### Setting the mean nearest-neighbour distance of Fe4Si3Ge (R3) by biaxial strain in the (0001) plane

At what biaxial strain in the (0001) plane does the mean nearest-neighbour distance of Fe4Si3Ge (R3) come to 2.311 Å, to within 0.001 Å? I looked for it with PET-OMat-S, run in UPET 0.3.1. The runs are limited to 0, +1, +2 and +3 %.

I started at 0 %. That gives 2.288 Å. Right now the value is too low. Since stretching a crystal usually moves its atoms apart, I moved to +2 %. The value there is 2.303 Å. From the last two runs, a linear estimate gives about +3.1 %. The closest available choice is +3 %. The result there is 2.311 Å. That is within the tolerance, so the search stops here.